### Mo (bcc): setting transverse strain by strain along [110] under uniaxial stress

Target for Mo (bcc): transverse strain of −0.310 %, tolerance 0.030 %. The setting varied is strain along [110] under uniaxial stress. Calculations use LDA in VASP. We can compute at -1, -0.5, +0.5 and +1 %, and at no setting in between.

First run at −0.5 % gives 0.161 %.

Current result: too high. Because a crystal that is stretched in one direction usually shrinks across it, +1 % is the setting to try next. The run gives −0.312 %.

This is within tolerance of the target, so the search ends.